This section describes a search among 13 films that contain sulfur for a minimum direct gap of 4.1 eV, within a tolerance of 0.1 eV. Each candidate was calculated in turn with r2SCAN+D3(BJ) as implemented in the unnamed code.

Earlier calculations give the mean nearest-neighbour distance of every candidate. These values are collected in the table below.

```
candidate             crystal structure                    film  mean nearest-neighbour distance (Å)
LiCuS(11-20)                   P6_3/mmc                   9.7 Å                                 2.29
BaTiS4(001)                        C2/c                  13.9 Å                                 2.32
Mg2SnS3(10-10)                    P-3m1                  13.1 Å                                 2.49
Zn2SeS(11-20)                      P3m1                   3.9 Å                                 2.28
La4S3N2(100)                       Pnnm                  13.6 Å                                 2.50
Ca2SF2(10-11)                     P-3m1                   9.0 Å                                 2.30
Zr5S2O8(101)                          –  15 Å, S at the surface                                 2.16
ZnCd2Se2S(100)                    I-4m2                   8.4 Å                                 2.45
Zn5Be15Te2S18(11-20)                  –  9 Å, Te at the surface                                 2.09
GaInS3(11-20)                       R3c                   6.4 Å                                 2.32
ZnCdSeS(11-20)                      R3m                  12.0 Å                                 2.40
LaSO(110)                          Cmce                  10.7 Å                                 2.22
CdSO4(100)                       Pmn2_1                  16.3 Å                                 1.60
```

Among films that contain sulfur, a larger mean nearest-neighbour distance mostly goes with a smaller minimum direct gap, according to earlier results. This guides which candidate to try next.

A first calculation for Mg2SnS3(10-10) gives 1.3 eV.

The result falls short of the target, which points to a crystal with a smaller mean nearest-neighbour distance. For CdSO4(100), with 1.60 Å, the value is 4.1 eV.

That matches the target of 4.1 eV, so this is the crystal sought, found after two runs.